Searching among crystals of space group C2 that contain sulfur for a given band gap

The question addressed here is which of 11 crystals of space group C2 that contain sulfur has a band gap of 2.05 eV, within 0.09 eV. The band gap is calculated with PBE in VASP for one candidate at a time. The search can draw on the mean atomic mass, known for every candidate and set out in the table below.

| candidate | mean atomic mass (u) |
|---|---|
| NaVP2S7 | 32.75 |
| NaCrP2S7 | 32.85 |
| In2Cu2Se3S | 78.21 |
| Cd6Te3Se2S | 103.94 |
| KInP2S7 | 40.03 |
| Al2Cu2Se3S | 56.25 |
| Si2SeS3 | 38.55 |
| CoCu2SnS4 | 54.12 |
| In2Cu2TeSe2S | 84.29 |
| Si3SnS8 | 38.29 |
| Sn3TeSeS | 99.13 |

For crystals of space group C2 that contain sulfur, earlier results indicate that a higher mean atomic mass mostly comes with a smaller band gap. This relation is used to direct the search.

1. Starting with Si3SnS8, the calculation gives a band gap of 2.27 eV.
2. Because the value exceeds the target, KInP2S7 is tried next, since its mean atomic mass of 40.03 u is higher. It returns 1.99 eV.

This crystal thus meets the target of 2.05 eV, which concludes the search.